Which of 13 crystals that contain copper has a volume per atom of 22.35 Å³, within 0.40 Å³? The volume per atom is calculated with PBEsol in the unnamed code, one candidate at a time. The mean atomic mass of each candidate is already known and is listed below.

```
candidate	structure	mean atomic mass (u)
AlCu3	P2_1/m	54.4
AlCu2Au	Heusler	87.8
ZnCu2PbSe4	I-4	89.4
Sr2CoCu2S2O2	I4/mmm	50.8
ScZnCu	Cmcm	58.0
MgCu2SiSe3S	Cm	56.1
RbLiCuBr4	I-4m2	67.9
Al4CuAu	Cmme	61.4
Al3NiCuRh	Amm2	51.0
VCuI2F	P2/m	77.5
CuTe	zinc blende	95.6
TbCuAs2	P4/nmm	93.1
TiCu	P4/mmm	55.7
```

The choice is guided by earlier results for crystals that contain copper. In these, a higher mean atomic mass mostly accompanies a larger volume per atom. The search starts with TiCu, which gives 13.68 Å³. The value lies below the target. Next comes VCuI2F, which has a higher mean atomic mass, namely 77.5 u, and gives 22.43 Å³. This is the crystal sought. The search ends after two runs.